Finding the strain along [0001] under uniaxial stress that gives MgZrBi2 (R-3m) a chosen uniaxial stress

At which strain along [0001] under uniaxial stress does the uniaxial stress of MgZrBi2 (R-3m) reach −0.39 GPa, within 0.05 GPa? This section answers the question with PBEsol calculations in GPAW. The runs can only be made at the following settings: -1, -0.5, +0.5 and +1 %.

As a starting point, we take +0.5 %. The result is 0.20 GPa. We know that more stretching needs more tensile stress. With the current value too high, this points to −1 % as the next setting, which gives −0.49 GPa. The target lies between the results at −1 % and +0.5 %, so the next run is at −0.5 %, between the two. It gives −0.25 GPa. No available setting meets the tolerance. The neighbouring settings −1 % and −0.5 % give results on either side of −0.39 GPa, and of these −1 % comes closest with −0.49 GPa. Interpolating linearly between them, the target would be reached at about −0.79 %.